The question for this part of the work was which of 10 crystals that contain tantalum reaches a maximum zone-centre phonon frequency without LO shift of 415 cm⁻¹, within 9 cm⁻¹. We answered it with PET-MAD-S 1.6 calculations in UPET 0.3.1, one candidate after another. Earlier calculations have already given the volume per atom for every candidate, and these values are collected in the following table.

\begin{tabular}{lr}
\hline
candidate & volume per atom (Å³) \\
\hline
TaVS5 (Pm) & 20.886 \\
TaAgO3 (cubic perovskite) & 12.364 \\
Ta3VS10 (P-4) & 22.989 \\
TaMo2CN2 (P-6m2) & 10.471 \\
Ta2NbAsO10 (Amm2) & 15.903 \\
Ta2NbWS8 (P2/m) & 19.026 \\
TaNbC2 (Imm2) & 11.640 \\
Ta2Nb5VN8 (P3m1) & 12.716 \\
HfTa2NbC4 (R3m) & 11.449 \\
TaWN (P3m1) & 12.776 \\
\hline
\end{tabular}

Earlier results for crystals that contain tantalum show that those with a larger volume per atom mostly have a lower maximum zone-centre phonon frequency without LO shift, and this was used to guide the choice of candidates.

1. The first candidate was HfTa2NbC4, whose maximum zone-centre phonon frequency without LO shift came out as 655 cm⁻¹.
2. Since the value lay above the target, the next candidate was Ta2NbWS8, which has a larger volume per atom of 19.026 Å³, and its calculation returned 449 cm⁻¹.
3. The last two results, joined by a straight line, suggest a volume per atom of about 20.277 Å³. The nearest remaining candidate is TaVS5 (20.886 Å³), for which we found 410 cm⁻¹.

This is the crystal that was sought, so the search ended here after three runs.